The biaxial strain in the (0001) plane is sought at which the volume per atom of Ta3SnS6 (P6_3/mcm) comes to 21.2 Å³, to within 0.1 Å³. Runs use PBE with Quantum ESPRESSO 7.5. The answer is limited to the computed settings, which are -3, -2, -1 and 0 %.

The first run, at 0 %, gives 21.5 Å³.

The value so far is too high. Since stretching a crystal usually gives it more volume, the next run uses -1 %, which gives 21.1 Å³. This satisfies the tolerance. No more settings are tried.